### Target formation energy in crystals that contain lanthanum: candidate search

Which of 11 crystals that contain lanthanum has a formation energy of −3.2992 eV/atom, within 0.1000 eV/atom? The formation energy is calculated with PBE in the unnamed plane-wave code for one candidate at a time.

Previously calculated mean nearest-neighbour distances of the candidates are as follows.

| candidate | structure | mean nearest-neighbour distance (Å) |
|---|---|---|
| LaF3 | Pnma | 2.47 |
| Ca3LaSn2 | P-3m1 | 3.29 |
| LaTi2AuO6 | P4/mmm | 2.11 |
| LaScAl2O6 | P-3m1 | 1.95 |
| NaCa2LaTi4O12 | P-42m | 2.07 |
| BaLaAgTeO6 | F-43m | 2.19 |
| Ba2LaTaO6 | P4/mmm | 2.29 |
| LaYTa2O8 | C2 | 1.98 |
| SrLa4PbO8 | Amm2 | 2.41 |
| CaLaCu4Ge4 | C2/m | 2.61 |
| LaYAl2O6 | Imm2 | 2.00 |

Guide for the choice: in earlier results on crystals that contain lanthanum, those with a larger mean nearest-neighbour distance mostly had a higher formation energy.

Starting with LaTi2AuO6, the calculation gives −2.5577 eV/atom.

Above target. LaYTa2O8, whose mean nearest-neighbour distance is smaller at 1.98 Å, gives −3.2332 eV/atom.

This crystal satisfies the search for −3.2992 eV/atom. Total: two runs.